We search 8 crystals that contain molybdenum for a formation energy of -2.191 eV/atom, within 0.090 eV/atom. Each candidate is calculated in turn with r2SCAN in VASP 6.6.1. The table below gives the mean nearest-neighbour distance of every candidate. These values come from earlier calculations.

| candidate | structure | mean nearest-neighbour distance (Å) |
|---|---|---|
| HfMoC2 | P-4m2 | 2.06 |
| WMo | Cmme | 2.74 |
| TiAlMo | half-Heusler | 2.64 |
| WMo3N4 | Fmm2 | 2.16 |
| TaMoC2 | Imm2 | 2.20 |
| W2MoO9 | Cmmm | 1.90 |
| V4WMoO16 | C2 | 1.73 |
| W3MoSi7Ge | Cm | 2.59 |

Earlier results for crystals that contain molybdenum show that those with a larger mean nearest-neighbour distance mostly have a higher formation energy. This guides the choice of candidate.

For WMo, the first candidate, the formation energy is 0.004 eV/atom.

The value exceeds the target. A smaller mean nearest-neighbour distance is called for. W2MoO9 has 1.90 Å and gives -2.185 eV/atom.

The crystal matches the target within the tolerance. The search ends.